### Setting the pressure to hit a target lattice parameter a for GePbP2 (R3m)

The question was which pressure brings the lattice parameter a of GePbP2 (R3m) to 3.857 Å, give or take 0.010 Å. I answered it with rev-vdW-DF2 runs in CP2K 2026.2. We can only run it at 0, 1.5, 3 and 6 GPa.

The first run, at 0 GPa, gave 3.903 Å.

We are too high at this point. It is known that pressure usually shortens the lattice parameters. That points to 1.5 GPa, which gives 3.854 Å.

This lies within the tolerance of the target. The search took two runs.